Which of 12 crystals of space group Pm has a band gap of 6.5 eV, within 0.2 eV? To find out, the band gap is calculated with GLLB-SC in GPAW, one candidate at a time. The crystal structures used here had previously been brought to equilibrium with LDA.

The following table gives the known mean atomic mass for every candidate.

```
candidate	mean atomic mass (u)
SnH5CI2BrN2	41.5
ZrTi3O8	30.2
Ta3VO10	53.8
Zn5Cd2HgS8	63.0
Zn5CdHg2Te8	116.3
Zn5Hg3S8	74.1
Mg3Cd4HgSe8	84.7
YAlGa2N4	38.9
Si5GeN8	23.2
ZrHfTi2O8	41.1
Ge2SiN4	32.8
Zn5Cd3S8	57.5
```

The choice is guided by a trend seen in earlier results for crystals of space group Pm: those with a higher mean atomic mass mostly have a smaller band gap.

The first candidate is ZrTi3O8, and its band gap comes out at 5.4 eV.

The result falls short, which calls for a crystal with a lower mean atomic mass. The choice falls on Si5GeN8, at 23.2 u, and the calculation gives 6.5 eV.

This is within the tolerance of the target value, so this crystal is the answer.